# Locating a target minimum direct gap among crystals of space group Pnma that contain oxygen

The aim was to find which of 12 crystals of space group Pnma that contain oxygen has a minimum direct gap of 4.04 eV to within 0.10 eV. Candidates were calculated one after another with GPAW at the PBE level. Values of the formation energy are available from earlier calculations for all candidates and are collected in the following table.

| candidate | formation energy (eV/atom) |
|---|---|
| PbZrO3 | -2.48 |
| Cs3ClO | -1.39 |
| YScO3 | -3.55 |
| InBiO3 | -1.33 |
| ZnTeO4 | -0.99 |
| SrSnO3 | -2.21 |
| ScHO2 | -2.61 |
| MgTiO3 | -2.86 |
| ZnSO4 | -1.36 |
| ZnSnO3 | -1.47 |
| TiO2 | -3.02 |
| CaZrO3 | -3.31 |

Earlier results for crystals of space group Pnma that contain oxygen show that those with a higher formation energy mostly have a smaller minimum direct gap. This trend was used to guide the choice of candidates.

1. The search was started with SrSnO3, giving 1.81 eV.
2. As the value was too low, YScO3 was taken next because of its lower formation energy of -3.55 eV/atom. A value of 4.47 eV was obtained.
3. A straight line through the last two results put the target at a formation energy of about -3.33 eV/atom. Of the candidates left, CaZrO3 came nearest, at -3.31 eV/atom, and gave 4.00 eV.

Since this result lies within the tolerance, the search was concluded with this crystal.